## Finding the biaxial strain in the (001) plane that gives ZnGeN2 (Pna2_1) the right minimum direct gap

At what biaxial strain in the (001) plane does ZnGeN2 (Pna2_1) arrive at a minimum direct gap of 1.623 eV, give or take 0.010 eV? The search below answers this with PBE calculations in VASP. Because runs can only be performed at -2.4, -1.2, 0, +1.2 and +2.4 %, the question comes down to choosing among these settings.

Starting at 0 %, the calculation returns 1.677 eV. Since the value is too high and the direction is not yet known, a second run is made at +1.2 %. It yields 1.617 eV. With that, the target of 1.623 eV is met within the tolerance, and two runs turned out to be enough.